Which thickness of a film with (11-20) faces gives TaNbAsP (P3m1) the work function we want?

At which thickness of a film with (11-20) faces does the work function of TaNbAsP (P3m1) reach 4.26 eV, within 0.02 eV? I answer this with PBE calculations in CP2K 2026.2. For this exercise, runs are possible at 5.1, 6.7, 8.4 and 10.1 Å only.

At 5.1 Å, the first result is 4.52 eV. Too high on the first run, at a setting that cannot be pushed further: so the remaining candidates all lie on one side. The next run uses 8.4 Å and gives 4.25 eV. This meets the target of 4.26 eV within the tolerance, and the search stops.